# Finding the biaxial strain in the (0001) plane at which ZrTa3Nb4N8 (P3m1) reaches a target density

Goal: find the biaxial strain in the (0001) plane that gives ZrTa3Nb4N8 (P3m1) a density of 10.739 g/cm³, to within 0.020 g/cm³. Method: PET-MAD-S 1.6 in UPET. Runs are possible only at -1, -0.5, 0, +0.5 and +1 %.

First run: -0.5 %. Result: 10.829 g/cm³. So far the value is too high. Physics helps here: stretching a crystal usually lowers its density. The next run therefore uses +0.5 % and gives 10.646 g/cm³. Draw a straight line through the last two points. It hits the target near -0.01 %. The next run is at 0 % and gives 10.737 g/cm³. That is close enough to 10.739 g/cm³. We stop here.